Search among crystals of four elements for a wanted electronic permittivity

The question was which of 15 crystals of four elements would give an electronic permittivity of 4.43, with a tolerance of 0.20. Candidates were calculated one after the other with LDA in VASP. We started from the minimum direct gap of the candidates, which earlier calculations had already provided, as given below.

| candidate | structure | minimum direct gap (eV) |
|---|---|---|
| Sr2ZrPbO6 | P4/mmm | 2.407 |
| Ba2ZrTiO6 | P4mm | 1.962 |
| CaCdSi2O6 | C2/c | 3.891 |
| ZrHf2TiO8 | P-42m | 3.402 |
| AlGaIn2O6 | R3 | 2.530 |
| CaMgFeH6 | F-43m | 1.480 |
| BaSn2PbO6 | P4/mmm | 2.094 |
| ZrTiGe2O6 | P4mm | 2.313 |
| ZrGe2SnO6 | P4/mmm | 1.653 |
| Ba2ScTaO6 | Fm-3m | 3.067 |
| KTlH4N2 | Pm | 1.398 |
| Cs4WTeO6 | P3 | 2.173 |
| CaTi2PbO6 | I-42m | 1.757 |
| SiGeSnN4 | P2_1/m | 1.924 |
| Sc2AlGaO6 | P-6m2 | 3.524 |

Earlier results for crystals of four elements showed that those with a larger minimum direct gap mostly had a lower electronic permittivity, and this guided the choice of candidates. The calculation for the first candidate, Ba2ZrTiO6, gave 5.71. Because the last result was too high, AlGaIn2O6, with a larger minimum direct gap of 2.530 eV, was calculated next and gave 4.32. This crystal met the requirement, and no further candidates were checked.